**Matching a target shear modulus within crystals of space group P31m**

This search goes through 10 crystals of space group P31m to find one with a shear modulus of 40.71 GPa, within 1.00 GPa. The shear modulus is calculated for one candidate at a time, using MACE-MPA-0 in MACE.

Earlier calculations give the mean nearest-neighbour distance for each candidate:

| candidate | mean nearest-neighbour distance (Å) |
|---|---|
| Sc3Al3Ga5BN12 | 1.8838 |
| Zn6Te5S | 2.5524 |
| ZnBe3Cd2Te3Se3 | 2.4061 |
| Mg3Si2GeP3N3 | 1.9553 |
| Pt6Si2Ge | 2.4460 |
| Sc2AlGa3P5N | 2.2564 |
| Li4CS6O | 2.0276 |
| Al2GaB3P3N3 | 1.7930 |
| Si9Ge2Sn | 2.4056 |
| Ga3B2SbAs3N3 | 1.9308 |

Among crystals of space group P31m, a larger mean nearest-neighbour distance has mostly gone together with a lower shear modulus in earlier results, which helps guide the choice here.

The first candidate is Sc2AlGa3P5N, and its shear modulus comes out as 14.72 GPa.

The result is below the target, so we move to a smaller mean nearest-neighbour distance and try Sc3Al3Ga5BN12, at 1.8838 Å. It gives 54.96 GPa.

A linear estimate from the last two results points to a mean nearest-neighbour distance of roughly 2.0157 Å. The closest remaining candidate is Li4CS6O, at 2.0276 Å, which gives 21.12 GPa.

A straight line through the last two results puts the target at a mean nearest-neighbour distance of about 1.9444 Å. Of the candidates left, Mg3Si2GeP3N3 comes nearest (1.9553 Å), and it gives 41.46 GPa.

This crystal meets the target of 40.71 GPa within the tolerance, and the search ends.